The aim is to find the biaxial strain in the (001) plane at which SrI2 (fluorite) attains a density of 4.254 g/cm³, to within 0.020 g/cm³. Calculations with PBE in Quantum ESPRESSO provide the answer. We restrict the runs to -1.5, 0, +1.5 and +3 %, and no intermediate settings are computed.

The first run, at 0 %, gives 4.352 g/cm³.

The search now has a value that is too high. Because stretching a crystal usually lowers its density, it turns to +1.5 %, and this run produces 4.247 g/cm³. The value now falls within the tolerance, which ends the search after two runs.